### Screening crystals of space group I-42d for a target minimum optical phonon frequency

We search 13 crystals of space group I-42d for a minimum optical phonon frequency of 26 cm⁻¹, within 4 cm⁻¹. One candidate is calculated at a time, with PBEsol in the unnamed code.

For each candidate, the volume per atom is known from earlier calculations. The table shows these values.

| candidate | volume per atom (Å³) |
|---|---|
| ZnSnAs2 | 25.0 |
| ZnSnP2 | 22.3 |
| SiSnP2 | 20.7 |
| SiS2 | 21.7 |
| Sn3Sb | 27.3 |
| CuSiP2 | 17.5 |
| ZnSnSb2 | 31.0 |
| ZnSiP2 | 18.7 |
| ZnSnN2 | 13.4 |
| InSn3 | 26.6 |
| InCuSe2 | 24.1 |
| SiO2 | 15.2 |
| Sn3Bi | 28.4 |

The search relies on a rule for crystals of space group I-42d. From earlier results, those with a larger volume per atom mostly show a lower minimum optical phonon frequency. The search begins with ZnSnAs2, which gives 59 cm⁻¹. The result is above the target. Next is Sn3Bi, whose volume per atom is larger, at 28.4 Å³. It gives 16 cm⁻¹. Linear estimate: a volume per atom of about 27.6 Å³. Nearest remaining candidate: Sn3Sb (27.3 Å³). Result: 25 cm⁻¹. This crystal is the match. The search took three runs.